Biaxial strain in the (001) plane and the strain normal to the plane of AlAs (rock salt)

This section asks one question. What biaxial strain in the (001) plane gives AlAs (rock salt) a strain normal to the plane of -1.01 %, within 0.10 %? Runs with LAK in VASP settle it. We can compute results at -3, -1.5, +1.5 and +3 %, and at no other setting.

The search begins at +1.5 %, with a result of -0.62 %. The value so far is too high. It is known that a crystal that is stretched in a plane usually gets thinner across it. The next run therefore used +3 % and gave -1.29 %. The search ends without a match. The settings +1.5 % and +3 % are neighbours, and the target of -1.01 % lies between their results. Neither result is within the tolerance. The closest is +3 %, with -1.29 %. A straight line between the two results reaches the target at about +2.4 %.